**Memo: thickness of a film with (0001) faces needed to reach a target surface energy for WSi2 (P6_222)**

Target: a surface energy of 2.30 J/m² for WSi2 (P6_222), within 0.01 J/m². The setting varied is thickness of a film with (0001) faces, and the surface energy is calculated with PET-MAD-S 1.6+D3(BJ) using UPET. Only the following settings can be checked: 4.4, 6.6, 8.8 and 11 Å.

First, at 8.8 Å: 2.33 J/m².

A second point is needed to find the direction, as the value is too high. At 11 Å it is 2.30 J/m².

Result within tolerance: 11 Å, giving 2.30 J/m². Runs made: two runs.